A target volume per atom of 13.22 Å³, with a tolerance of 0.03 Å³, is set for Ta3VO10 (Pm). The required biaxial strain in the (001) plane is located by calculations with PBEsol in VASP 6.6.1. Calculations can be carried out at -1.6, -0.8, 0 and +1.6 % and at no other settings.

The first run, at 0 %, gives 13.35 Å³.

Because stretching a crystal usually gives it more volume, and the value so far is too high, the search was moved to −0.8 %. A value of 13.22 Å³ was found.

The target of 13.22 Å³ is thereby met within the tolerance. No further runs are needed.